Target: a minimum direct gap of 1.78 eV for Ta3VO10 (Pm), within 0.01 eV, set by pressure. Runs use PBEsol in the unnamed plane-wave code. The accessible settings are limited to 0, 2.5, 5 and 10 GPa.

First run: 0 GPa, with 1.64 eV. With the first run at an extreme setting giving too low a value, the search can continue on one side only. It continues with 5 GPa, which gives 1.69 eV. The change went the right way but not far enough. At 10 GPa, further on, the result is 1.77 eV. The result is within the tolerance, so the search stops here, after three runs.